Which of the 13 crystals of space group P3m1 that contain rhodium has a formation energy of −0.294 eV/atom, within 0.020 eV/atom? To answer this, candidates were calculated one after another with MACE-MPA-0 in MACE 0.3.16.

The table below gives the volume per atom of every candidate as known from previous calculations.

```
candidate  volume per atom (Å³)
CoRh7Ru6                   13.8
CoRhRu                     13.2
AlRhIr                     14.1
CoRh                       12.9
AlCuRh                     13.6
Co8RhRu                    11.7
Pt5Rh2Ru7                  14.5
Co3Rh2Ru                   12.7
AlRhRu                     14.1
TiAlRh                     15.1
Co2NiRh                    12.0
Co2PtRh                    13.3
CuRh                       13.3
```

The selection relied on a trend seen in earlier results for crystals of space group P3m1 that contain rhodium, in which a larger volume per atom usually accompanies a lower formation energy.

The initial candidate was Co2NiRh, whose formation energy came out at 0.058 eV/atom. Since the value was too high, AlCuRh was calculated next, its volume per atom of 13.6 Å³ being larger. The result was −0.292 eV/atom. This crystal thus satisfies the target of −0.294 eV/atom and concludes the search.